Selecting from crystals of space group C2/m by formation energy

Here the question is which of 14 crystals of space group C2/m reaches a formation energy of -3.41 eV/atom, within 0.10 eV/atom. The candidates are calculated with LDA in SIESTA 5.4.2, one at a time. For each candidate, the mean nearest-neighbour distance is known from earlier calculations:

| candidate | mean nearest-neighbour distance (Å) |
|---|---|
| YScN2 | 2.2647 |
| TaNbO5 | 1.9165 |
| CsK2Cl3 | 3.2012 |
| Ta2CN | 2.1733 |
| Pb4TeSeS2 | 2.9908 |
| Sn4Te3Se | 3.0471 |
| Hf5C2N3 | 2.2435 |
| HfV3O8 | 1.9073 |
| Ti4CN3 | 2.0944 |
| Sr2HfPbO6 | 2.1391 |
| GaSbTe2Se | 2.8209 |
| Hf3GeO8 | 1.9693 |
| ScAl2Ag3O6 | 1.9609 |
| Sc2AlN3 | 2.1080 |

Earlier results for crystals of space group C2/m show that those with a larger mean nearest-neighbour distance mostly have a higher formation energy, and this guides the choice of candidates.

Our first choice is Sr2HfPbO6, and its formation energy turns out to be -3.06 eV/atom. This is too high, so a crystal with a smaller mean nearest-neighbour distance comes next: Hf3GeO8, with 1.9693 Å. It gives -3.42 eV/atom. Since the result lies within the tolerance of the target, this is the crystal we were searching for.